### Searching among crystals of space group P3m1 that contain antimony for a given shear modulus

Which of 10 crystals of space group P3m1 that contain antimony has a shear modulus of 26.85 GPa, within 0.90 GPa? The shear modulus is calculated with PET-MAD-S 1.6 in UPET, one candidate at a time. Previous calculations provide the mean nearest-neighbour distance for each candidate, shown in the table.

```
candidate    mean nearest-neighbour distance (Å)
InBSbAs                                   2.2718
Al8Sb3As2P3                               2.4674
In6SbAs3N2                                2.4144
Al2SbP                                    2.4606
AgPdSnSb                                  2.7462
Al2Ga2SbAs3                               2.4828
AlGa2InSb4                                2.6836
AuPdSnSb                                  2.7609
Al2GaSbP2                                 2.4112
CuPdSnSb                                  2.6776
```

Among crystals of space group P3m1 that contain antimony, a larger mean nearest-neighbour distance has mostly gone with a lower shear modulus in earlier results, and the search uses this. Starting with Al8Sb3As2P3, the shear modulus comes out at 35.76 GPa. Since that is too high, AlGa2InSb4, with a larger mean nearest-neighbour distance of 2.6836 Å, is next. Result: 26.22 GPa. The crystal fits the target 26.85 GPa. The search is finished.